# Searching crystals of four elements for a crystal with a wanted minimum direct gap

We search 9 crystals of four elements for one with a minimum direct gap of 2.3 eV (to within 0.2 eV), calculating candidates one by one with G0W0@r2SCAN in VASP. All structures had been relaxed with r2SCAN+D3(BJ) before these calculations.

For all candidates, the mean atomic mass is known in advance:

```
candidate,mean atomic mass (u)
TiSb2O6F2 (P-3m1),39
Na2La2SbCl5 (I4/mmm),62
TiN2O6F2 (P-3m1),19
Hf2Sn2SeS7 (P3m1),75
TiP2O6F2 (P-3m1),22
GaBAsN (P-6m2),42
TiAs2O6F2 (P-3m1),30
GaInSeS2 (Cmc2_1),66
Zr2Sn2SeS7 (P3m1),60
```

Earlier results for crystals of four elements show that those with a higher mean atomic mass mostly have a smaller minimum direct gap, which guides our choice among them.

We start with GaInSeS2, which gives 2.7 eV. The value is above the target. The next candidate should have a higher mean atomic mass. Hf2Sn2SeS7 has 75 u, and it gives 2.3 eV. That matches the target of 2.3 eV, so this is the crystal sought.